## Maximum zone-centre phonon frequency without LO shift of crystals of space group R3m that contain oxygen: search for a target value

Among 8 crystals of space group R3m that contain oxygen, one with a maximum zone-centre phonon frequency without LO shift of 660.88 cm⁻¹ (tolerance 6.00 cm⁻¹) is sought. Each candidate is calculated in turn at the PBE level in CP2K. Values of bulk modulus for each candidate, from earlier calculations, are listed below.

\begin{tabular}{lr}
\hline
candidate & bulk modulus (GPa) \\
\hline
ZnCdO2 & 102 \\
AlInO3 & 180 \\
ScAlO3 & 192 \\
YAlO3 & 169 \\
AlInCdO4 & 144 \\
BaTiO3 & 91 \\
BaSrSO & 53 \\
YZnGaO4 & 146 \\
\hline
\end{tabular}

The selection uses a trend from earlier results for crystals of space group R3m that contain oxygen: where the bulk modulus is higher, the maximum zone-centre phonon frequency without LO shift is mostly higher.

The first candidate is BaSrSO. Its maximum zone-centre phonon frequency without LO shift comes out as 300.89 cm⁻¹. Since the value is below the target, ScAlO3 is chosen next for its higher bulk modulus of 192 GPa. It yields 658.18 cm⁻¹. This crystal is the one sought, and the search ends.